In this part I wanted to find out at which pressure the band gap of Sr2HfTiO6 (P4/mmm) reaches 2.57 eV, within 0.01 eV. To answer this I ran calculations with PBEsol in GPAW 26.7.0. Only 0, 4, 8 and 12 GPa could be used as settings in my runs.

My first run, at 0 GPa, gave 2.45 eV.
I began with the extreme setting, but the value it gave was too low. All remaining settings lay on one side of it. With 4 GPa I obtained 2.50 eV.
I drew a straight line through my last two results, which crosses the target near 9.6 GPa. The nearest setting available was 8 GPa, giving 2.54 eV.
From a linear estimate based on the last two runs, the target should be at about 11.0 GPa. I ran the closest available setting, 12 GPa, and got 2.58 eV.
Since this lies within the tolerance, I took it as the final result and stopped.